**CdO (rock salt): matching a target volume per atom through the share of Cd replaced by Hg**

The task was to find the share of Cd replaced by Hg that brought the volume per atom of CdO (rock salt) to 14.24 Å³, within 0.06 Å³. Each run was an HSE06 calculation done in the unnamed code. We could only run calculations at 0, 25, 50, 75 and 100 %, so we limited the search to these settings.

The first run, at 50 %, gave 13.66 Å³.

Too low. One run did not tell us the direction, so we made a second one at 0 % and got 13.03 Å³.

The last two runs defined a straight line, which met the target at about 96 %. We chose 100 % as the nearest setting, and it gave 14.23 Å³.

That result fell within the tolerance of the target, and we ended the search after three runs.